Choosing one of the crystals of three elements by its maximum zone-centre phonon frequency without LO shift

My aim was to find a crystal among 10 crystals of three elements with a maximum zone-centre phonon frequency without LO shift of 287.56 cm⁻¹, allowing a deviation of 10.00 cm⁻¹. Each candidate was calculated separately with SevenNet-0 in SevenNet. Earlier calculations give the mean nearest-neighbour distance for every candidate. I list them below.

| candidate | mean nearest-neighbour distance (Å) |
|---|---|
| Al4CuIr (I422) | 2.582 |
| Ta2Ru9W (P4/mmm) | 2.712 |
| CaPt6B2 (P6/mmm) | 2.260 |
| PtIrO4 (P-42_1m) | 1.990 |
| ZrNbSi4 (Amm2) | 2.570 |
| BaZrTe3 (P6_3/mmc) | 3.109 |
| Hg2SnF6 (P-31m) | 2.345 |
| Al3GaSe6 (Cm) | 2.462 |
| MnCo6Pt (P4/mmm) | 2.513 |
| Al4AsP3 (R-3m) | 2.536 |

Since earlier results for crystals of three elements show that a larger mean nearest-neighbour distance mostly means a lower maximum zone-centre phonon frequency without LO shift, I used the mean nearest-neighbour distance to decide where to look next.

I started with MnCo6Pt, which gave 208.76 cm⁻¹. This was too low, so I chose a crystal with a smaller mean nearest-neighbour distance next: Hg2SnF6, whose mean nearest-neighbour distance is 2.345 Å. It gave 293.11 cm⁻¹. That meets the target of 287.56 cm⁻¹ within the tolerance, so this is the crystal I wanted, found after two runs.